Quantum ESPRESSO 7.5 calculations with PBEsol guide the search. The target is an ionisation energy of 5.64 eV for Zn2TeSe (P3m1), within 0.02 eV. We vary the thickness of a film with (11-20) faces. We restrict the search to the settings we can compute, which are 4.1, 6.2, 8.3 and 10.3 Å.

At 8.3 Å the calculation gives 5.51 eV. We fall short of the target. A second run at 10.3 Å shows the direction. It gives 5.36 eV.

Wrong direction. We switch to 6.2 Å on the other side and get 5.64 eV. The result is within the tolerance, so no further run is needed.